**Tuning the lattice parameter a of Si3Ge3N8 (Pm) by share of Ge replaced by C**

The aim here is a lattice parameter a of 7.6496 Å for Si3Ge3N8 (Pm), accurate to 0.0500 Å, and the setting to vary is the share of Ge replaced by C. All runs use LDA in CP2K. It is worth stating the constraint explicitly: the only settings available for runs are 0, 33.3, 66.7 and 100 %.

At 0 %, the starting point, the result is 7.7480 Å. With the first run at one end of the range and its value too high, there is only one direction left to search. 66.7 % comes next and yields 7.2437 Å. The target lies between the results at 0 % and 66.7 %, so we try 33.3 %, which lies between them. It gives 7.4916 Å. So the search stops short. The results for 0 % and 33.3 %, which are adjacent settings, bracket the target of 7.6496 Å, but neither is close enough. Of the two, 0 % comes nearer, at 7.7480 Å. Drawing a straight line between them, the target would be reached at about 13 %.